Finding a crystal with a given band gap among crystals that contain zinc

Which of 9 crystals that contain zinc has a band gap of 0.293 eV, within 0.060 eV? To answer this, the band gap of one candidate after another is calculated with AM05 in SIESTA 5.4.2. The calculations start from structures that had previously been relaxed with r2SCAN. Each candidate's mean atomic mass, which is already available, is given in the table below.

| candidate | structure | mean atomic mass (u) |
|---|---|---|
| ZnCd4HgTe3Se3 | Cm | 111 |
| MgZn2O3 | I4/mmm | 34 |
| ZnPt3O6 | Cmmm | 75 |
| ZnCd5Se3S3 | P3m1 | 80 |
| ZnGaIn3CdO8 | R3m | 51 |
| MgZnSnO4 | Imma | 39 |
| ZnCd2Hg3Te3Se3 | Cm | 126 |
| Zn2SnO3 | I4/mmm | 50 |
| Zr4Ti4ZnAg3 | I4mm | 79 |

Previous work on crystals that contain zinc indicates that a higher mean atomic mass usually accompanies a smaller band gap. This relation helps decide which candidate to try next. We begin with MgZn2O3, for which the calculation gives 1.688 eV. As the result exceeds the target, we turn to a crystal with a higher mean atomic mass, namely ZnCd4HgTe3Se3 (111 u), which yields 0.254 eV. This crystal is therefore the one that was looked for, and the search ends here.